One candidate at a time, the mean nearest-neighbour distance of 12 crystals of three elements is calculated with GFN1-xTB in tblite until one lies within 0.0300 Å of 1.9204 Å.

Each candidate's mean atomic mass, known beforehand, appears in the table below.

```
candidate  structure  mean atomic mass (u)
In7Sb2As5        R3m                101.56
CdPb4Se5      I4/mmm                133.61
Si3PbC4        P-43m                 42.44
AgW3S3        P6_3/m                107.94
Si5Ge3Sn2       Imm2                 59.57
GaB5As6         Pmm2                 47.78
Si4SnC5          R3m                 29.11
SiGe3Sn2        P3m1                 80.57
Al3AsP2       Cmc2_1                 36.30
Si3GeSn2       I-4m2                 65.72
NbMo3S8         Pmm2                 53.10
NbSi4C5          R3m                 26.53
```

In earlier results for crystals of three elements, the mean nearest-neighbour distance is mostly larger where the mean atomic mass is higher. This is used to choose the next candidate.

The first candidate is NbMo3S8, with a mean nearest-neighbour distance of 2.4430 Å. Since the result is above the target, the next candidate has a lower mean atomic mass. The choice is NbSi4C5 (26.53 u), which gives 1.9374 Å. Here the search stops, since this crystal meets the target within the tolerance.